This entry records a search among 14 crystals of space group C2/m for one with a band gap of 1.329 eV, to within 0.100 eV. Candidates are calculated one after another using LDA in GPAW 26.7.0. Structural relaxation was carried out separately, with r2SCAN, before the present calculations.

The following table gives the known mean atomic mass of each candidate.

```json
[
  {"candidate": "Li2ScAsS4", "mean atomic mass (u)": 32.7},
  {"candidate": "NbW6", "mean atomic mass (u)": 170.8},
  {"candidate": "Pb2TeSe", "mean atomic mass (u)": 155.2},
  {"candidate": "TiTa4WC6", "mean atomic mass (u)": 85.6},
  {"candidate": "YSc2In2N5", "mean atomic mass (u)": 47.8},
  {"candidate": "MnH4Cl2O2", "mean atomic mass (u)": 18.0},
  {"candidate": "InSb", "mean atomic mass (u)": 118.3},
  {"candidate": "ZrHfO4", "mean atomic mass (u)": 55.6},
  {"candidate": "HfSi3Se8", "mean atomic mass (u)": 74.5},
  {"candidate": "Hf3Ti2MoN6", "mean atomic mass (u)": 67.6},
  {"candidate": "Hf5N5O2", "mean atomic mass (u)": 82.9},
  {"candidate": "HfSi3S8", "mean atomic mass (u)": 43.3},
  {"candidate": "ZnCd2C3N6", "mean atomic mass (u)": 34.2},
  {"candidate": "HfSi3O8", "mean atomic mass (u)": 32.6}
]
```

Earlier results for crystals of space group C2/m show that those with a higher mean atomic mass mostly have a smaller band gap. This trend guides the choice of candidates here. The search began with Pb2TeSe. Its band gap came out as 0.533 eV. Too low. Following the rule of thumb, InSb was chosen next for its lower mean atomic mass of 118.3 u, and it gave 0.000 eV. Against expectation, InSb gave a result further from the target. The mean atomic mass does not account for everything, and the search goes on. As the value is too low, the search moved to a lower mean atomic mass, choosing Hf3Ti2MoN6 (67.6 u). The calculation gave 0.000 eV. The result falls short of the target. The next candidate is therefore MnH4Cl2O2, whose mean atomic mass is lower at 18.0 u. Its result was 1.298 eV. This identifies the crystal in question, and no further candidates were examined.